The question is which of 8 crystals that contain selenium has an effective electron mass of 0.24 mₑ, within 0.02 mₑ. The effective electron mass is calculated with PBE in SIESTA, one candidate at a time. The crystal structures had been relaxed with rev-vdW-DF2 before these calculations. Here is the band gap for each candidate, taken from earlier calculations:

\begin{tabular}{lr}
\hline
candidate & band gap (eV) \\
\hline
Sn4SeS3 (Pm) & 0.710 \\
WMoTe3Se (Pmm2) & 0.660 \\
CrAgP2Se6 (C2) & 0.538 \\
WMo3Te6Se2 (Pmm2) & 0.653 \\
W3MoTe6Se2 (Pmm2) & 0.701 \\
W2Te3Se (Pmm2) & 0.703 \\
Ge2SeS (P2\_1/m) & 0.921 \\
Mo2Te3Se (Pmm2) & 0.651 \\
\hline
\end{tabular}

Going by earlier results for crystals that contain selenium, those with a larger band gap mostly have a smaller effective electron mass. This guides which one to try.

For Mo2Te3Se, the first candidate, the calculation gives 0.64 mₑ.

Since the result is above the target, I picked Ge2SeS, with a larger band gap of 0.921 eV, and got 0.25 mₑ.

Close enough: this is the crystal that was wanted.